For AlOs (CsCl type), the share of Os replaced by Co is to be found at which the density comes to 9.892 g/cm³ ± 0.400 g/cm³. Each setting is calculated with PBEsol in GPAW. Within this protocol, a run can be made at each of 0, 25, 50, 75 and 100 %, and at no setting outside this list.

At 25 %, the starting point, the calculation gives 11.738 g/cm³. The value is too high so far. To learn how it responds, the next run is at 0 %, giving 13.427 g/cm³. Assuming a straight-line dependence through the last two runs, the target would be met at about 52 %. At 50 %, the nearest available setting, the result is 10.012 g/cm³. That is within the tolerance, and no further run is needed.